The question was which of these 12 crystals that contain tellurium has a maximum zone-centre phonon frequency without LO shift of 125.88 cm⁻¹, give or take 20.00 cm⁻¹. I ran the candidates one by one with SevenNet-l3i5 in SevenNet. Earlier calculations give the mean nearest-neighbour distance for each candidate:

| candidate | mean nearest-neighbour distance (Å) |
|---|---|
| Ca2FeTeO6 (Fm-3m) | 2.124 |
| YBiTeSe (R3m) | 3.016 |
| Mg4Te2SeS (P4/mmm) | 2.749 |
| ZnTe (zinc blende) | 2.679 |
| Mg6TeSO12 (R-3) | 1.888 |
| GeSnTeSe (R3m) | 2.863 |
| AlGaCdTe4 (I-4) | 2.693 |
| Zn3Te2Se (P-3m1) | 2.792 |
| ZnCdTe2 (P3m1) | 2.743 |
| CdPbTe2 (P3m1) | 2.945 |
| Bi2TeC (Cm) | 2.659 |
| La4Te3N2 (Pnnm) | 2.688 |

Earlier results help here. For crystals that contain tellurium, those with a larger mean nearest-neighbour distance mostly show a lower maximum zone-centre phonon frequency without LO shift. So the mean nearest-neighbour distance guides the search.

1. The first candidate was Ca2FeTeO6. Its maximum zone-centre phonon frequency without LO shift came out at 734.76 cm⁻¹.
2. Too high. Next was CdPbTe2, with a larger mean nearest-neighbour distance of 2.945 Å. The result was 135.29 cm⁻¹.

That matches 125.88 cm⁻¹ within the tolerance. This is the one. It took two runs.